### Searching crystals that contain sulfur for a target band gap

The task is to find a crystal with a band gap of 1.75 eV, within 0.08 eV, among 13 crystals that contain sulfur. Calculations run one by one with PBEsol+U in VASP. The crystal structures were relaxed beforehand with PBEsol. Already available for all candidates: the mean atomic mass.

| candidate | structure | mean atomic mass (u) |
|---|---|---|
| Hg4Te2SeS | Amm2 | 146.07 |
| K2LiVS4 | Fddd | 33.04 |
| Zn3SeS2 | Imm2 | 56.54 |
| Mg3Zn2CdSe3S3 | P31m | 54.10 |
| MgCd3SeS3 | R3m | 67.09 |
| Zn2Cd2Te3S | Cm | 96.30 |
| Fe2PS5 | Imma | 37.87 |
| InCuSeS | P1 | 72.35 |
| MnGa2S4 | I-4 | 46.09 |
| In4Cu4Te3SeS4 | P1 | 81.47 |
| Mg2Zn2Te3S | Cm | 74.28 |
| Zn5Hg2TeS6 | R3m | 74.86 |
| Zr2HfTiS8 | P-42m | 55.44 |

For crystals that contain sulfur, earlier results link mean atomic mass and band gap. A higher mean atomic mass mostly means a smaller band gap. The next candidate is chosen on that basis.

Starting candidate: Zr2HfTiS8, with 0.67 eV. Too low. So the next pick has a lower mean atomic mass. K2LiVS4, with 33.04 u, gives 1.78 eV. This crystal fits. The search is complete after two runs.